Which of 16 crystals of space group Cmc2_1 has a band gap of 5.02 eV, within 0.10 eV? The band gap is calculated for one candidate at a time, with WC in GPAW. The geometries come from an earlier relaxation with PBEsol. Each candidate's mean atomic mass is known beforehand, as listed below.

| candidate | mean atomic mass (u) |
|---|---|
| Ge2N2O | 37.85 |
| RbKS3 | 44.15 |
| Pb3IF5 | 93.72 |
| Si2P2O | 26.82 |
| Ba2InSbS5 | 74.62 |
| Na2SiO3 | 20.34 |
| Ag5AsS4 | 74.25 |
| Li2GeO3 | 22.42 |
| Ba2InSbTe5 | 127.69 |
| Ag5SbS4 | 78.94 |
| Ag5BiS4 | 87.66 |
| Si2N2O | 20.04 |
| Hf2N2O | 80.20 |
| Si2As2O | 44.40 |
| Ba2InSbSe5 | 100.68 |
| Ag5PS4 | 69.86 |

Among crystals of space group Cmc2_1, a higher mean atomic mass mostly goes with a smaller band gap, according to earlier results. The search made use of this.

1. Hf2N2O is calculated first. Its band gap comes out as 3.31 eV.
2. The value is too low. The search moves to a lower mean atomic mass. RbKS3, with 44.15 u, gives 1.27 eV.
3. The value for RbKS3 moved away from the target, against expectation. The mean atomic mass is therefore not the whole story. The search goes on. We're below the target, so we pick Si2N2O, whose mean atomic mass of 20.04 u is lower. That gives 5.02 eV.

This crystal is therefore the one sought.